Which of these 12 films with (001) faces that contain tellurium has a surface energy of 0.355 J/m², to within 0.030 J/m²? We find out by calculating candidates one after another with PBEsol in GPAW.

We already have the mean nearest-neighbour distance of every candidate from earlier calculations. The table sums it up.

| candidate | crystal structure | film | mean nearest-neighbour distance (Å) |
|---|---|---|---|
| CoCuTe4(001) | P2_1/c | 12.7 Å | 2.5219 |
| Te11Se(001) | C2 | 17.7 Å | 2.8646 |
| MnTe2(001) | Pa-3 | 6.3 Å | 2.5686 |
| Rh3Te4(001) | C2/m | 17.8 Å | 2.5924 |
| SnTe2(001) | Pa-3 | 11.2 Å | 2.8539 |
| TeO2(001) | P4_32_12 | 5.6 Å | 1.8908 |
| LaTe(001) | rock salt | 6.4 Å | 3.1871 |
| Ag2Te(001) | P2_1/c | 15.2 Å | 2.7669 |
| ReTe2(001) | Pa-3 | 9.8 Å | 2.6107 |
| TeSe(001) | P4/mmm | 9.4 Å | 2.7920 |
| CaTe(001) | rock salt | 15.7 Å | 3.1150 |
| KNaTe(001) | Pnma | 13.9 Å | 3.1664 |

The choice is guided by earlier results for films with (001) faces that contain tellurium, where a larger mean nearest-neighbour distance usually came with a lower surface energy.

We start with Ag2Te(001). Its surface energy is 0.502 J/m².

Since the value is too high, we try Te11Se(001), which has a larger mean nearest-neighbour distance of 2.8646 Å. Result: 0.501 J/m².

That is too high, so we move to a crystal with a larger mean nearest-neighbour distance: KNaTe(001), at 3.1664 Å. It gives 0.303 J/m².

From the last two runs, a linear estimate suggests a mean nearest-neighbour distance near 3.0871 Å. CaTe(001) is closest among the rest at 3.1150 Å, and it comes out at 0.354 J/m².

The search is done, since this crystal is the match. Total: four runs.